We look for a crystal with a Fermi velocity of 3.855 ×10⁵ m/s within 0.100 ×10⁵ m/s among 11 crystals that contain iodine. Each candidate gets its own r2SCAN calculation in VASP.

Earlier calculations supply the volume per atom for all candidates. We list them in the table below.

| candidate | structure | volume per atom (Å³) |
|---|---|---|
| MgNiPI | Pmm2 | 24.3 |
| MgCuPI | P4/mmm | 20.7 |
| LaI | NiAs type | 33.4 |
| MgCoPI | Pmm2 | 25.8 |
| ZrPbPI | R3m | 29.9 |
| BaZrPI | R3m | 29.5 |
| Cd2AsI | P-6m2 | 27.4 |
| CaZrPI | R3m | 25.7 |
| Ta2I | C2/m | 21.5 |
| LaI2 | fluorite | 40.2 |
| PdPtSbI | P3m1 | 23.1 |

We let earlier results guide the choice: for crystals that contain iodine, the Fermi velocity is mostly lower where the volume per atom is larger. We start with MgNiPI, which gives 3.254 ×10⁵ m/s. The result falls short of the target. Next comes Ta2I, whose volume per atom is smaller at 21.5 Å³, and it yields 3.909 ×10⁵ m/s. With this the target 3.855 ×10⁵ m/s is reached, and this crystal is our answer. The search uses two runs.